This search looks for the share of Sc replaced by Al at which the volume per atom of YSc5N6 (P2/m) hits 9.94 Å³ to within 0.20 Å³, using PET-MAD-S 1.6 as implemented in UPET 0.3.1. Runs are possible only at 0, 40, 60, 80 and 100 %.

We start at 100 % and get 9.34 Å³.

The first run sat at one end of the available range and came out too low, so only settings on one side remain. The next run uses 80 % and gives 10.50 Å³.

We stop here with no setting that works. The results for 80 % and 100 % lie on either side of 9.94 Å³, and these two settings are next to each other, so there is nothing in between to try. Neither is within the tolerance. The closest is 80 %, giving 10.50 Å³, and a straight line between the two results crosses the target at about 90 %.